This part of the data set asks which of 17 crystals of three elements has a maximum zone-centre phonon frequency without LO shift of 599.1 cm⁻¹, within 20.0 cm⁻¹. The maximum zone-centre phonon frequency without LO shift is calculated for one candidate at a time with PBE in VASP 6.6.1.

The table below lists the bulk modulus of each candidate, taken from earlier calculations.

```
candidate         bulk modulus (GPa)
TiRuO4 (P-42_1m)                 234
Hg2SnF6 (P-31m)                   52
Nb2BP (P6_3/mmc)                 208
SrCuN (P6_3/mmc)                  83
MgZn4O5 (R-3m)                   163
KTlCl2 (P-3m1)                    17
In2SbAs (P-4m2)                   42
InAuP2 (P-4m2)                    63
ZrRuC (P-62m)                    248
FeCoNi2 (Pmm2)                   193
LiScF4 (R-3m)                     64
NaInF4 (R-3m)                     61
Na8SeS3 (Pm-3m)                   27
AlMoN2 (P3m1)                    207
CuIrW2 (Pmm2)                    283
Na3ICl2 (P-3m1)                   21
ZrWC (P3m1)                      219
```

For crystals of three elements, the bulk modulus and the maximum zone-centre phonon frequency without LO shift have mostly risen together in earlier results. Those with a higher bulk modulus tend to have a higher maximum zone-centre phonon frequency without LO shift, and this guides the choice. The search starts with TiRuO4, whose maximum zone-centre phonon frequency without LO shift turns out to be 704.3 cm⁻¹. That is above the target. The next candidate therefore has a lower bulk modulus: FeCoNi2, at 193 GPa, which gives 277.0 cm⁻¹. By a linear estimate from the last two results, the target corresponds to a bulk modulus near 224 GPa. The closest remaining candidate is ZrWC (219 GPa), which yields 608.3 cm⁻¹. This is the crystal that was looked for, found after three runs.